Out of 9 crystals of space group P-62m, we want one whose density of states near the Fermi level comes to 0.22 states/eV per atom, with a tolerance of 0.02 states/eV per atom. The density of states near the Fermi level is computed with PBEsol in the unnamed code, one candidate after another. Before starting, here is the mean atomic mass of every candidate, taken as known.

| candidate | mean atomic mass (u) |
|---|---|
| Zr2Si | 70 |
| InCu5 | 72 |
| InAg5 | 109 |
| Pt6SiGe2 | 149 |
| Ti2Si | 41 |
| Sc2Si | 39 |
| Pd6SiGe2 | 90 |
| Ti6SiGe2 | 51 |
| InPd5 | 108 |

For crystals of space group P-62m, earlier results suggest that the mean atomic mass and the density of states near the Fermi level move in opposite directions: a higher mean atomic mass mostly means a lower density of states near the Fermi level. The choice of candidate follows this rule. The first candidate is InPd5, and its density of states near the Fermi level comes out as 0.81 states/eV per atom. To bring the result down, we choose Pt6SiGe2, whose mean atomic mass of 149 u is higher. Its result is 0.22 states/eV per atom. This is the crystal we were looking for, so the search stops here.